## Finding the share of P replaced by As that gives Zn3Sn2PbP6 (P-4m2) the wanted lattice parameter c

At which share of P replaced by As does the lattice parameter c of Zn3Sn2PbP6 (P-4m2) come to 17.760 Å, within 0.030 Å? Calculations with PBE in VASP 6.6.1 answer this. Calculations can be run only at the following settings: 0, 33.3, 50, 83.3 and 100 %.

At 0 %, the first calculation gives 17.118 Å. The starting setting sat at the edge of what is available, and the value it produced is too low. That leaves only settings on one side. Running 33.3 % next gives 17.331 Å. Going the same way, further than before, the run at 83.3 % gives 17.667 Å. From the last two runs, a linear estimate places the target near 97 %. The run at 100 %, the nearest available setting, gives 17.780 Å. With this result inside the tolerance, the search for 17.760 Å is complete after four runs.